Which of 11 crystals of space group I-4 reaches a formation energy of −0.6274 eV/atom? A deviation of up to 0.0900 eV/atom is accepted. The candidates are calculated one after the other, using MACE-MPA-0 in MACE. Known values of the mean nearest-neighbour distance from earlier calculations are listed for all candidates.

```
candidate,mean nearest-neighbour distance (Å)
HfSi4C5,1.9332
MgSi2GeN4,1.8817
SiGeSn2O8,1.7962
Zn2InPN4,1.8356
ZrSiGeSnO8,1.7986
HfSi2SnO8,1.7436
SiCO4,1.4358
GaPO4,1.5957
CaCu2SnSe4,2.5194
Mg4SiSnO8,1.8568
AgGeBO4,1.6632
```

Among crystals of space group I-4, a larger mean nearest-neighbour distance mostly goes with a higher formation energy. Earlier results show this. The search uses it as a guide.

Run 1: Mg4SiSnO8. Result: −2.5811 eV/atom. Since the value is too low, CaCu2SnSe4 follows. Its mean nearest-neighbour distance of 2.5194 Å is larger. The calculation gives −0.6275 eV/atom. With −0.6275 eV/atom, CaCu2SnSe4 matches the target of −0.6274 eV/atom. No further candidates are calculated.